# Screening crystals that contain zirconium for a target bulk modulus

To find a bulk modulus of 269 GPa within 5 GPa among 14 crystals that contain zirconium, we calculated the candidates one at a time with PET-OMAD-S in UPET. The formation energy of every candidate is already known from earlier calculations:

```
candidate,formation energy (eV/atom)
ZrVC2 (P4/mmm),-0.55
Zr2GaBi (Amm2),-0.42
ZrHf2TiN4 (P2/m),-1.93
Y3ZrB8 (P6/mmm),-0.74
ZrHfRu2Sb2 (R3m),-0.56
ZrVN2 (R-3m),-1.49
ZrTi2TaSi4 (Cmmm),-0.53
Zr5HfTi4Si6 (Amm2),-0.90
Zr3HfAlN3 (P-6m2),-1.61
ZrPdSi2 (Pmn2_1),-0.74
ZrTi2C3 (I4/mmm),-0.85
Zr2Nb3C2N3 (Cm),-1.21
ZrTi2N3 (Immm),-1.92
ZrPd2Si2 (I4/mmm),-0.88
```

Among crystals that contain zirconium, a higher formation energy has mostly gone with a lower bulk modulus in earlier results, and the search uses that as a guide.

1. First up is Zr2Nb3C2N3. Its bulk modulus comes out at 259 GPa.
2. Since that is too low, we pick ZrVN2, whose formation energy is lower at -1.49 eV/atom. Its result is 270 GPa.

That matches the target of 269 GPa, so the search ends here.